Matching a mean nearest-neighbour distance specification within crystals of two elements

This memo reports a search among 11 crystals of two elements for one with a mean nearest-neighbour distance of 3.16 Å, to within 0.05 Å. Candidates are calculated one after another with MS2 using VASP 6.6.1.

Known values of mean atomic mass for all candidates are given in the following table.

```
candidate	structure	mean atomic mass (u)
VO	P-62m	33.47
SiO2	P6_3/mmc	20.03
SiGe	P-3m1	50.36
OsSi	CsCl type	109.16
LaBr3	P6_3/m	94.66
In2Bi	antifluorite	146.21
TiB2	P6/mmm	23.16
SnS2	I-42d	60.94
MnHg	CsCl type	127.76
VN	NiAs type	32.47
NbAs	I4_1md	83.91
```

Within crystals of two elements, the mean atomic mass and the mean nearest-neighbour distance have tended to rise together: those with a higher mean atomic mass mostly have a larger mean nearest-neighbour distance. This informs the choice.

1. A first calculation for TiB2 returns 1.95 Å.
2. With the result too low, the search moves to In2Bi, whose mean atomic mass is 146.21 u, a higher value. It yields 3.18 Å.

That matches the target of 3.16 Å, and the search ends after two runs.